The aim here is to find the biaxial strain in the (0001) plane that gives LaPt3B (P6/mmm) a density of states near the Fermi level of 0.423 states/eV per atom, within 0.004 states/eV per atom. All runs use LDA+SOC, in GPAW 26.7.0. Before these calculations, the structures were relaxed with r2SCAN. Runs are available only at -1.6, -0.8, 0, +0.8 and +1.6 %.

The first run, at 0 %, gives 0.437 states/eV per atom. This is above the target. A second run, at +1.6 %, is needed to find the direction. It gives 0.504 states/eV per atom. This step went in the wrong direction. A run on the other side, at -0.8 %, gives 0.421 states/eV per atom. The result is close enough to the target. The search took three runs.